The aim of this search is the share of P replaced by Sb that brings the Young's modulus of AlInAsP (P3m1) to 45 GPa within 1 GPa. All runs use SevenNet-0 in SevenNet. My runs are restricted to 0, 33.3, 66.7 and 100 %.

At 66.7 % I get 52 GPa.

That is too high, but from one run I cannot yet say which way the setting should change. A second run at 0 % gives 70 GPa.

On a linear estimate through the last two runs, the target lies at about 93 %. I used 100 %, the nearest available, and obtained 46 GPa.

With that, the target of 45 GPa is met within the tolerance, after three runs in total.